## A target shear modulus among crystals of three elements

Which of 15 crystals of three elements has a shear modulus of 42.4 GPa, within 4.0 GPa? To find out, we run PET-OMat-S calculations in UPET, one candidate per run.

From earlier calculations we already know the volume per atom of each candidate:

```
candidate          volume per atom (Å³)
YInN2 (Cm)                        13.89
ReMoO6 (P2/m)                     15.18
V6CoRh (Pm-3)                     13.11
ZnFe2Se4 (spinel)                 19.15
Ta3Al4C6 (R-3m)                   11.36
Pd3PtGe4 (Cmc2_1)                 16.69
Al2NiAg (P-6m2)                   14.62
Co2RuSi6 (P-3m1)                  13.63
AlCu3Ag (R3m)                     13.81
V3C2F (P-4m2)                     10.97
NiIrSi2 (Pmc2_1)                  13.32
NbMo3N4 (P2/m)                    10.29
In5Bi2Sb3 (R3m)                   38.04
Zn5HgS6 (Pm)                      21.21
In3AsP2 (C222_1)                  27.47
```

Going by earlier results for crystals of three elements, those whose volume per atom is larger mostly have a shear modulus that is lower. That steers the next pick.

1. Our first calculation is for ZnFe2Se4, which comes to 28.8 GPa.
2. The result lies below the target. The next candidate therefore has a smaller volume per atom, namely Pd3PtGe4 at 16.69 Å³, and gives 45.1 GPa.

That matches 42.4 GPa, so the search ends here after two runs.